The question is at which biaxial strain in the (001) plane the in-plane stress of Si (diamond) reaches -1.73 GPa, within 0.40 GPa. This can be answered with calculations using MS2 in VASP 6.6.1. Runs can be set up at -2, -1, +1 and +2 %, but not at any setting other than these.

The first run, at +1 %, gives 1.85 GPa.

The value so far is too high. Since more stretching needs more tensile stress, the next setting to try is -2 %, which gives -4.01 GPa.

The linear estimate from the last two runs is about -0.8 %. The nearest setting I can use is -1 %, and it gives -1.95 GPa.

That is within tolerance of the target, so the search stops here.

The full list of runs, in the order they were carried out, is below.

```
strain (%)  in-plane stress (GPa)
1                            1.85
-2                          -4.01
-1                          -1.95
```